# Screening crystals that contain antimony for a target density

Here is how I searched 8 crystals that contain antimony for a density of 4.57 g/cm³, within 0.04 g/cm³. The runs used LDA in VASP 6.6.1, one candidate at a time.

The mean atomic mass is already known for every candidate. Here it is:

```
candidate	structure	mean atomic mass (u)
Al2In2SbAs3	Pmm2	78.77
In5SbAs2P2	I-4m2	90.77
B2SbAs3	P-6m2	61.36
Na3Sb	Fm-3m	47.68
ZnPtSb2	P-3m1	126.00
AlIn3Sb4	P3m1	107.31
SbPO5	C2/c	33.25
InAlSb2	P-4m2	96.33
```

Among crystals that contain antimony, a higher mean atomic mass mostly goes with a higher density. That guides the choice here.

First up was Al2In2SbAs3. The result was 4.98 g/cm³.

That is too high, so I picked a crystal with a lower mean atomic mass: B2SbAs3, at 61.36 u. It gave 4.88 g/cm³.

Too high. Next was Na3Sb, with a lower mean atomic mass of 47.68 u. The result was 3.23 g/cm³.

The search came up empty after three runs. For a target of 4.57 g/cm³, the results and the search rule say the mean atomic mass should lie between 47.68 u and 61.36 u. No untried candidate does. B2SbAs3 was the closest, at 4.88 g/cm³.